**Finding a crystal with a target electron affinity among films that contain germanium**

Here we search among 11 films that contain germanium for a crystal with an electron affinity of 3.1 eV, give or take 0.1 eV. Each candidate is calculated separately with r2SCAN in the unnamed code. The band gap of each candidate is already known from earlier calculations, and the table below lists it.

```
candidate         crystal structure                               film  band gap (eV)
SiGe5(010)                     Imm2                   12.1 Å, H-capped           1.09
Ga2GeTe(110)                  I-42d                              4.2 Å           1.39
Si2Ge3Sn(11-20)                P3m1                    6.1 Å, H-capped           1.71
Si2GeC(11-20)                  P3m1                              8.7 Å           0.15
BaAlGeF(101)                 P4/nmm                              3.9 Å           1.03
Ge3Cl(111)                        –  10 Å, H-capped, Cl at the surface           0.62
Sc2Ge2Te4Se(010)                 Cm                              5.8 Å           1.61
Cu2GeSe2S(100)               Cmc2_1                             17.3 Å           0.54
Mg2Ge(110)             antifluorite                              9.0 Å           0.61
SrCoGe2O6(001)                 C2/c                             10.5 Å           1.72
ZrGeO4(100)                    C2/m                             16.9 Å           4.15
```

To choose among the candidates, we rely on earlier results for films that contain germanium. In those, a larger band gap has mostly been accompanied by a smaller electron affinity.

The first candidate is Cu2GeSe2S(100), and the calculation gives an electron affinity of 4.4 eV. The result is too high. Following our rule, we turn to SrCoGe2O6(001), which has a larger band gap of 1.72 eV, and obtain 2.9 eV. A linear estimate from the last two results gives a band gap of about 1.56 eV. The closest remaining candidate is Sc2Ge2Te4Se(010), at 1.61 eV. The result is 3.6 eV. Since the result is too high, the next candidate should have a larger band gap. Si2Ge3Sn(11-20), at 1.71 eV, gives 3.1 eV. With this result we have found the crystal we were after, and no further calculations are needed. In total, the search for 3.1 eV took four runs.